**Pressure as a control parameter for the lattice parameter a of Ti2N (I4_1/amd)**

Calculations at the GFN1-xTB level with tblite were used to find the pressure for which the lattice parameter a of Ti2N (I4_1/amd) equals 4.1595 Å to within 0.0020 Å. The available settings are restricted to 0, 2.5, 5 and 7.5 GPa.

The first calculation, performed at 5 GPa, yielded 4.1282 Å. The value obtained so far was too low. Since pressure usually shortens the lattice parameters, the search moved to 2.5 GPa, which gave 4.1423 Å. The target is reached at about -0.5 GPa according to a straight line through the last two results. At 0 GPa, the closest available setting, 4.1584 Å was found. Agreement within the tolerance was thereby reached after three runs, and the search was ended.